For LaB6 (Pm-3m), the aim was to find the pressure at which the density reaches 4.91 g/cm³, to within 0.01 g/cm³. The calculations were made with r2SCAN+D3(BJ) in GPAW. As it stands, we can compute results at 0, 2.5, 5, 7.5 and 10 GPa and at no other settings.

The first run, at 0 GPa, gave 4.78 g/cm³. With the result too low, I relied on the fact that pressure raises the density. That points towards 5 GPa, which gave 4.91 g/cm³. With this result the target is met within the tolerance, after two runs.